Matching a target minimum direct gap within a set of crystals of space group P3m1 that contain selenium

This search asks which of 14 crystals of space group P3m1 that contain selenium reaches a minimum direct gap of 2.027 eV, with a tolerance of 0.100 eV. The calculations use PBE0 in VASP and treat the candidates one by one. The structures used here were not relaxed with the same method but had been relaxed beforehand with PBE.

For each candidate the mean atomic mass is known in advance, as the following table shows.

| candidate | mean atomic mass (u) |
|---|---|
| Cd2SeS | 84.0 |
| Hg4TeSe2S | 140.0 |
| Hg3SeS2 | 124.1 |
| MgZn2Se3 | 65.3 |
| Zn2TeSe | 84.3 |
| Zn4TeSe2S | 72.4 |
| Mg2Pb2TeSe3 | 103.4 |
| Cd4TeSe2S | 95.9 |
| Zn2Hg2SeS3 | 88.4 |
| MgHg3Se2S2 | 106.0 |
| Mg2Cd2TeSe3 | 79.7 |
| Mg4TeSe2S | 51.9 |
| Mg2Zn2TeSe3 | 68.0 |
| HgPbSeS | 129.7 |

For crystals of space group P3m1 that contain selenium, earlier results suggest that a higher mean atomic mass usually goes together with a smaller minimum direct gap. This gives us a useful hint about which candidate to try next. A first calculation for Cd4TeSe2S gives 1.531 eV. Since the result is too low, the next candidate should have a lower mean atomic mass. Mg2Cd2TeSe3, at 79.7 u, gives 2.500 eV. From a linear estimate based on the last two results, the target lies at a mean atomic mass of about 87.6 u. Among those left, Zn2Hg2SeS3 is nearest (88.4 u) and gives 1.156 eV. A linear estimate from the last two results gives a mean atomic mass of about 82.8 u. The closest remaining candidate is Cd2SeS, at 84.0 u. The result is 2.298 eV. This is too high, so we next try a crystal with a higher mean atomic mass: Zn2TeSe, whose mean atomic mass is 84.3 u. It gives 2.068 eV. Since this result falls within the tolerance, we have found the crystal that matches 2.027 eV, after five runs.